Among 12 crystals of space group P3m1, we look for one whose effective hole mass is 0.65 mₑ, to within 0.03 mₑ. Each candidate is calculated separately with PBE, using CP2K.

For reference, we list the minimum direct gap of each candidate. These values come from earlier calculations.

| candidate | minimum direct gap (eV) |
|---|---|
| CaHfS3 | 1.4 |
| ZnHgS2 | 0.4 |
| AlBN2 | 5.1 |
| LuScO3 | 3.9 |
| CdPbSe2 | 1.5 |
| Sc2Ga3InN6 | 0.9 |
| Ga4As3P | 0.3 |
| Zn5PbS6 | 1.1 |
| GaBP2 | 0.9 |
| AlInP2 | 1.4 |
| Zn3Cd5SeS7 | 0.6 |
| Sc2InBN4 | 1.0 |

Earlier results for crystals of space group P3m1 show that those with a larger minimum direct gap mostly have a larger effective hole mass. We use this to guide the choice of candidates. The calculation for Zn3Cd5SeS7 comes first and gives 0.44 mₑ. This is too low, so we turn to a crystal with a larger minimum direct gap: CdPbSe2, whose minimum direct gap is 1.5 eV. It gives 0.65 mₑ. With this, the target of 0.65 mₑ is met, and the search among the crystals ends.